**Finding a crystal with a target formation energy among crystals that contain platinum**

Among 12 crystals that contain platinum, the goal is a formation energy of 0.0950 eV/atom, within 0.0200 eV/atom. Candidates are calculated individually with PBE+D3(BJ) using the unnamed plane-wave code. Each candidate's mean atomic mass is known beforehand and shown below.

\begin{tabular}{lrr}
\hline
candidate & structure & mean atomic mass (u) \\
\hline
PtSeS & P1 & 102.0 \\
Pt3SnSe7S & Pm & 107.4 \\
TiPtTeSe3 & Cm & 101.2 \\
ZnPtSb3 & I4mm & 125.1 \\
PtSnSe4 & P3m1 & 104.9 \\
HgPtSb3 & I4mm & 152.2 \\
Pt3SnSe7S & P3m1 & 107.4 \\
Pt3Se4S2 & P-3m1 & 107.2 \\
PtSeS & P-3m1 & 102.0 \\
PdPtTe2Se2 & P2/m & 119.1 \\
Pt3Te4Se2 & Cm & 139.3 \\
PtSeS & Cm & 102.0 \\
\hline
\end{tabular}

For crystals that contain platinum, earlier results show that those with a higher mean atomic mass mostly have a higher formation energy. That helps decide which candidate to try next. Starting with PdPtTe2Se2, the calculated formation energy is -0.3291 eV/atom. Too low, so the next choice is HgPtSb3, whose mean atomic mass is higher at 152.2 u. The result is 0.1026 eV/atom. With this result the crystal counts as a match for 0.0950 eV/atom, and no further candidates need to be checked.